The aim was a refractive index of 3.492 for WS2 (P6_3/mmc), within 0.004, by adjusting the biaxial strain in the (0001) plane. All runs were PBE+D3(BJ) calculations in VASP 6.6.1. The set-up only allows runs at 0, +1.2, +2.4 and +3.6 %, so I can't check any intermediate values.

Starting at 0 %, I obtained 3.407. The opening run took the setting at one limit of the range and fell short. Every remaining candidate therefore lay on one side, and +2.4 % came next, giving 3.455.

A linear estimate from the last two points puts the target at roughly +4.2 %, so the next run was at +3.6 %, the closest available setting, giving 3.490. That falls within the tolerance, so no further runs were needed.